Search over biaxial strain in the (0001) plane for a target mean nearest-neighbour distance in Mg4TeSe3 (R3m)

Calculations with SevenNet-0 in SevenNet serve to locate the biaxial strain in the (0001) plane at which Mg4TeSe3 (R3m) reaches a mean nearest-neighbour distance of 2.594 Å, within 0.001 Å. Only the settings -3, -2, -1 and 0 % were available for the runs.

The first run, at −1 %, gives 2.613 Å. So far the result is too high, and because stretching a crystal usually moves its atoms apart, the search moves to −3 %. There the calculation gives 2.594 Å. With this value inside the tolerance, the search stops after two runs.